Calculations with PET-OMat-S in UPET are used to locate the strain along [0001] under uniaxial stress at which the maximum zone-centre phonon frequency without LO shift of TiSiC2 (R3m) reaches 750 cm⁻¹ to within 2 cm⁻¹. Runs are limited to -2, -1, 0, +1 and +2 %, and no intermediate settings are available.

The first run, at 0 %, gives 733 cm⁻¹. The value falls short of the target. Since one run alone does not indicate the direction, we try +1 % next and obtain 723 cm⁻¹.

A linear estimate from the last two results places the target near -1.7 %. We therefore run at -2 %, the closest available setting, and obtain 750 cm⁻¹. The target value is thus reached within the tolerance, and the search ends at this point.